**Search of crystals with the cubic perovskite structure that contain oxygen for a specified value of bulk modulus**

From a set of 10 crystals with the cubic perovskite structure that contain oxygen, a crystal with a bulk modulus of 216.1 GPa is sought, with a tolerance of 3.0 GPa. The bulk modulus is computed for one candidate at a time using MACE-MPA-0 in MACE 0.3.16. The mean nearest-neighbour distance of each candidate is known from earlier calculations and is listed below.

```
candidate  mean nearest-neighbour distance (Å)
MgTaO3                                   2.159
SrRuO3                                   2.155
CaSnO3                                   2.202
CsSbO3                                   2.268
MgSnO3                                   2.178
BaSnO3                                   2.265
YTiO3                                    2.111
BaNbO3                                   2.247
HfSnO3                                   2.243
SrSnO3                                   2.225
```

The selection of candidates is guided by earlier results for crystals with the cubic perovskite structure that contain oxygen, in which a larger mean nearest-neighbour distance mostly goes with a lower bulk modulus.

The first calculation is carried out for BaNbO3 and yields a bulk modulus of 156.3 GPa. This is too low, so a crystal with a smaller mean nearest-neighbour distance is chosen next: SrRuO3, with a mean nearest-neighbour distance of 2.155 Å. It gives 170.5 GPa. As the result is too low, a candidate with a smaller mean nearest-neighbour distance is taken next. For YTiO3 (2.111 Å), the calculation gives 214.3 GPa. The value agrees with the target of 216.1 GPa within the tolerance, so this crystal is the one being looked for.